For BiSbTe2Se (single layer), the question is which share of Sb replaced by As gives a lattice parameter a of 4.177 Å within 0.007 Å. Each run is a PET-OMAD-S calculation in UPET. The entries for this crystal cover 0, 33.3, 66.7 and 100 % and no other settings.

At 66.7 %, the starting point, the result is 4.158 Å.

Below target, direction unknown: a run at 0 % gives 4.236 Å.

The results at 0 % and 66.7 % enclose the target, so the search continues at 33.3 %, with 4.194 Å.

Neither 33.3 % nor 66.7 %, two neighbouring settings, gives a result within the tolerance, although the target of 4.177 Å lies between them. Setting 33.3 % is closer, with 4.194 Å. The target would be reached at about 49 % on a straight line between the two.